Selecting from crystals that contain germanium by effective hole mass

Sought: a crystal among 9 crystals that contain germanium with an effective hole mass of 2.966 mₑ, to within 0.060 mₑ. Calculations use PBEsol in SIESTA 5.4.2, one candidate after another. Before these calculations, all structures had been relaxed with PBE. Earlier calculations supply the minimum direct gap for all candidates, which are listed here.

```json
[
  {"candidate": "SiGeSn2O8 (Immm)", "minimum direct gap (eV)": 0.83},
  {"candidate": "SiGe3Sn4N8 (P1)", "minimum direct gap (eV)": 1.51},
  {"candidate": "SiGe (Cm)", "minimum direct gap (eV)": 0.86},
  {"candidate": "Si13Ge (R3m)", "minimum direct gap (eV)": 1.27},
  {"candidate": "Ti3Pt3SiGe2 (P3m1)", "minimum direct gap (eV)": 1.33},
  {"candidate": "Ge4Se5S3 (C2)", "minimum direct gap (eV)": 1.88},
  {"candidate": "ZrGe3O8 (P-4m2)", "minimum direct gap (eV)": 2.23},
  {"candidate": "Zr2Pt2SiGe (R3m)", "minimum direct gap (eV)": 1.59},
  {"candidate": "Hf5GeN8 (I-4)", "minimum direct gap (eV)": 1.88}
]
```

Earlier results for crystals that contain germanium link minimum direct gap and effective hole mass: where the minimum direct gap is larger, the effective hole mass is mostly larger. This rule guides the search. First up is SiGe, with a result of 0.128 mₑ. That lies below the target. Choosing a larger minimum direct gap leads to ZrGe3O8, at 2.23 eV, which gives 2.946 mₑ. This crystal is the one that was looked for, so the search ends here.